## Screening of films that contain silicon for a target ionisation energy

Which of 11 films that contain silicon has an ionisation energy of 7.09 eV within 0.10 eV? To answer this, the ionisation energy was calculated candidate by candidate using PBE in GPAW. Values of the band gap from earlier calculations are collected below for all candidates.

```
candidate,crystal structure,film,band gap (eV)
TiSi3C4(11-20),P3m1,6.3 Å,1.095
SiGe3Sn2(010),Cm,"8.5 Å, H-capped",0.959
Si3C(100),Fmm2,8.5 Å,0.413
Si2GeC(11-20),R3m,3.6 Å,0.879
LaNbSi2O8(100),I-4m2,7.0 Å,2.471
BeSiN2(110),I-42d,7.2 Å,2.304
CdSiO3(100),C2/m,20.2 Å,2.061
HfSiTe4(110),Cmc2_1,7.6 Å,0.444
SiGe5(11-20),P3m1,"8.1 Å, H-capped",1.043
Si2Ge(001),C2/m,"19.2 Å, H-capped",0.755
HfSiO4(110),F-43m,5.8 Å,0.818
```

Among films that contain silicon, a larger band gap has mostly gone with a higher ionisation energy in earlier results, and the selection was made accordingly.

First, CdSiO3(100) was calculated. The result is 6.97 eV. Too low. Moving to a larger band gap, the next candidate is BeSiN2(110) (2.304 eV), which yields 6.04 eV. BeSiN2(110) moved the result away from the target. The band gap thus does not fully govern the outcome, and the search was continued. Since the value falls short of the target, LaNbSi2O8(100) was taken next because of its larger band gap of 2.471 eV. The result is 7.11 eV. This crystal is the one sought, and the search ends after three runs.